Here's the question. At what strain along [0001] under uniaxial stress does the minimum direct gap of Mg6ZnO7 (R-3m) reach 3.219 eV, within 0.010 eV? We answer it with PBE+D3(BJ) calculations in CP2K 2026.2. The geometries here were relaxed with PBE first. These calculations used them as they were. We can't pick any setting we like. We can run at -1.6, -0.8, 0, +0.8 and +1.6 %, and only there.

Let's begin at −1.6 %. We get 3.342 eV.

The first run used the extreme setting. Its value came out too high. That leaves one direction. We try 0 % and get 3.225 eV.

That is close enough to 3.219 eV. The search is done after two runs.